Finding the share of Al replaced by Ga that gives AlF3 (ReO3 type) a chosen mean nearest-neighbour distance

The share of Al replaced by Ga is varied until the mean nearest-neighbour distance of AlF3 (ReO3 type), calculated with SevenNet-0 in SevenNet, lies within 0.0050 Å of 1.8332 Å. The choice is limited to 0, 33.3, 66.7 and 100 %, since runs are possible only there.

At 66.7 %, the first run gives 1.8614 Å. Too high, but a single run gives no direction. A second run at 0 % gives 1.8171 Å. A straight line through the last two runs reaches the target at about 24 %. The nearest available setting, 33.3 %, gives 1.8301 Å. The result is within the tolerance, and no further run is needed.